# A target elastic constant C11 among crystals that contain chromium

One of 11 crystals that contain chromium is to be found whose elastic constant C11 is 250.77 GPa, to within 10.00 GPa. PET-OMat-S calculations in UPET treat one candidate at a time.

Earlier calculations give the formation energy of each candidate:

```
candidate   structure  formation energy (eV/atom)
VCr5Co4        P4/mmm                       0.124
Mn2Cr2C        P4/mmm                       0.059
LaMnCrGe2       I-4m2                      -0.407
Ta2CrWN2         P4mm                      -0.754
TaCrN2         P4/mmm                      -0.735
MnCr3AlGa        P4mm                      -0.113
HfTiCrN3         I4mm                      -1.341
ZrTi2Cr2N5        R3m                      -1.227
Cr2TeSe         P-3m1                      -0.142
Cr4GaInC2       P-6m2                      -0.076
HfCrN2            P-6                      -0.922
```

Guide: among crystals that contain chromium, earlier results link a higher formation energy with a lower elastic constant C11 in most cases.

The search starts with Ta2CrWN2, which gives 527.11 GPa.

Since the value is too high, the next candidate has a higher formation energy: VCr5Co4, with 0.124 eV/atom. Result: 241.69 GPa.

The search is over: this is the crystal sought. Total: two runs.